The question here is which biaxial strain in the (0001) plane brings the band gap of Li2TaNbO6 (R-3) to 2.686 eV within 0.007 eV. It is answered with PBEsol calculations in GPAW 26.7.0. The calculations used crystal structures that had been relaxed beforehand with PBE. At settings other than -1.5, 0, +1.5 and +3 %, no runs could be done.

We start at −1.5 %, which gives 2.761 eV.

With the first run at the limit of the range and its value too high, only the settings on the far side were left to try. +1.5 % came next and gave 2.683 eV.

This meets the target within the tolerance, which ended the search.

If the runs are interpolated, the setting for exactly 2.686 eV is about +1.38 %.